Locating a target c-axis lattice thermal conductivity at 300 K among crystals of space group I-42m

Which of 14 crystals of space group I-42m has a c-axis lattice thermal conductivity at 300 K of 20.6 W/(m K), within 1.0 W/(m K), is determined with PET-OMAD-S in UPET, the c-axis lattice thermal conductivity at 300 K being calculated for one candidate at a time.

The Debye temperature of each candidate is known from earlier calculations and is listed below.

```
candidate   elastic Debye temperature (K)
MgAg2SnSe4                            184
AlAgHg2Se4                            174
Cu3SbTe4                              184
Al4As3P                               391
Mg2AlAgSe4                            225
Ga4SbAsP2                             330
TlCd2AgSe4                            173
Zn2AlAgSe4                            250
CdAg2SiSe4                            190
CdAg2GeSe4                            180
AlCd2AgSe4                            200
Al4SbAs3                              342
In4SbAsP2                             240
GaCd2AgSe4                            196
```

It is known from earlier results for crystals of space group I-42m that the c-axis lattice thermal conductivity at 300 K is mostly higher when the Debye temperature is higher. The search is directed accordingly.

For In4SbAsP2, taken first, the c-axis lattice thermal conductivity at 300 K is found to be 12.3 W/(m K). The result falls short of the target, and a candidate with a higher Debye temperature is therefore chosen, namely Zn2AlAgSe4 (250 K). It yields 3.6 W/(m K). With Zn2AlAgSe4, the search moves away from the target despite the rule of thumb, indicating that the Debye temperature is not all that counts. Further candidates are considered. As the value is too low, Al4SbAs3 is calculated next, its Debye temperature being higher at 342 K. The result is 34.1 W/(m K). Since the target has been exceeded, Ga4SbAsP2 is chosen for its lower Debye temperature of 330 K, and it gives 20.1 W/(m K). The target is met by this crystal, so no further candidates are examined.